Which of 12 crystals of space group Pmma that contain fluorine has a formation energy of −3.494 eV/atom? A deviation of up to 0.040 eV/atom is accepted. The formation energy is computed with PBE+U in VASP, for one crystal after another.

The table below gives the known mean atomic mass of each candidate.

```
candidate   mean atomic mass (u)
KScV2F10                    26.9
RbMn3F10                    31.4
RbCrIn2F10                  39.8
RbSc2VF10                   29.7
RbMn2InF10                  35.7
CsMn2InF10                  39.1
RbV3F10                     30.6
CsSc2CrF10                  33.2
KSc2CrF10                   26.5
RbIn2FeF10                  40.1
CsScMn2F10                  34.1
CsV3F10                     34.0
```

In earlier results for crystals of space group Pmma that contain fluorine, the mean atomic mass and the formation energy mostly rise together. Candidates with a higher mean atomic mass are therefore expected to have a higher formation energy. This guides the choice.

1. The search begins with RbCrIn2F10, which gives a formation energy of −2.944 eV/atom.
2. This result is too high. The next candidate therefore has a lower mean atomic mass. It is CsV3F10, with a mean atomic mass of 34.0 u. Its result is −3.200 eV/atom.
3. Fitting a straight line to the last two results gives a mean atomic mass of about 27.3 u. Of the candidates left, KScV2F10 is closest, with 26.9 u. It yields −3.499 eV/atom.

This crystal meets the tolerance. The search among candidates is complete.